The search asks which of 13 films that contain strontium has a surface energy of 1.03 J/m², within 0.03 J/m². The surface energy is calculated with SevenNet-l3i5 in SevenNet 0.13.0, one candidate at a time.

The following table lists the candidates together with their mean nearest-neighbour distance, which earlier calculations had already provided.

| candidate | crystal structure | film | mean nearest-neighbour distance (Å) |
|---|---|---|---|
| BaSrO2(110) | P4/mmm | 13.6 Å | 2.62 |
| SrZrO3(001) | Pnma | 11.5 Å | 2.14 |
| Sr2MgWO6(100) | I4/m | 5.6 Å | 1.98 |
| Sr2NF(001) | Fd-3m | 10.6 Å | 2.58 |
| SrAu2(11-20) | P6/mmm | 4.8 Å | 3.00 |
| Na5SrCaP3(100) | I-4m2 | 5.0 Å | 2.85 |
| BaSrCuO3(010) | Imm2 | 8.1 Å | 2.14 |
| SrAlGe(11-20) | P-6m2 | 10.7 Å | 2.78 |
| SrCu2Ge2(100) | I4/mmm | 8.4 Å | 2.59 |
| SrCO3(110) | Pnma | 5.6 Å | 1.52 |
| SrTiO3(100) | I4/mcm | 11.0 Å | 2.00 |
| BaSrHgAs2(11-20) | P3m1 | 6.9 Å | 2.91 |
| SrMgO2(001) | Pnma | 16.3 Å | 2.14 |

Earlier results for films that contain strontium show that those with a larger mean nearest-neighbour distance mostly have a lower surface energy, and this guided the choice of candidates.

The search begins with SrAlGe(11-20), and the calculation gives 0.63 J/m².

The value falls short, so SrZrO3(001) is calculated next, as its mean nearest-neighbour distance of 2.14 Å is smaller. This gives 1.02 J/m².

With 1.02 J/m², SrZrO3(001) meets the target of 1.03 J/m² after two runs.